**Finding the biaxial strain in the (100) plane at which YAl8Cu4 (I4/mmm) reaches a target volume per atom**

Which biaxial strain in the (100) plane gives YAl8Cu4 (I4/mmm) a volume per atom of 15.161 Å³, to within 0.020 Å³? This is determined by calculations with SevenNet-l3i5 in SevenNet 0.13.0. Runs are possible at -1, 0, +1 and +2 % only.

A first calculation at 0 % yields 15.323 Å³. The search moves to -1 %, because the value is too high and stretching a crystal usually gives it more volume. At -1 % the result is 15.164 Å³. That meets the target of 15.161 Å³. Search complete.